**Crystals of four elements: which one has the wanted mean nearest-neighbour distance**

Among 9 crystals of four elements, one with a mean nearest-neighbour distance of 2.3750 Å is sought, within 0.0400 Å. The candidates are calculated one by one with PBEsol in VASP 6.6.1. The table below gives the known mean atomic mass of every candidate.

| candidate | mean atomic mass (u) |
|---|---|
| MnCoCuPt (Pmmm) | 93.1 |
| BeSiCO (I2_12_12_1) | 16.3 |
| La2YSc3O9 (P3m1) | 43.0 |
| TiPtIr2Si4 (Pm) | 92.5 |
| Ba6SiSnO10 (I-42m) | 62.8 |
| ZrHfCN (I-4m2) | 73.9 |
| Sc2Si3N4O3 (P-42_1m) | 23.2 |
| In8Sb4As3P (P3m1) | 103.8 |
| NaBiTeSe (P3m1) | 109.6 |

Candidates are chosen with one trend in mind. In earlier results for crystals of four elements, those with a higher mean atomic mass mostly show a larger mean nearest-neighbour distance.

Candidate one is BeSiCO. Its calculated mean nearest-neighbour distance is 1.7681 Å. The result is below the target. The next candidate should have a higher mean atomic mass. That is ZrHfCN, at 73.9 u, which gives 2.2828 Å. A linear estimate from the last two results points to a mean atomic mass near 84.2 u. The closest remaining candidate is TiPtIr2Si4 (92.5 u). Its result is 2.4247 Å. Result: none found. The mean atomic mass sought lies between 73.9 u and 92.5 u, judging by the search rule and the data gathered. Every candidate inside that window has already been tried. The best result belongs to TiPtIr2Si4, at 2.4247 Å.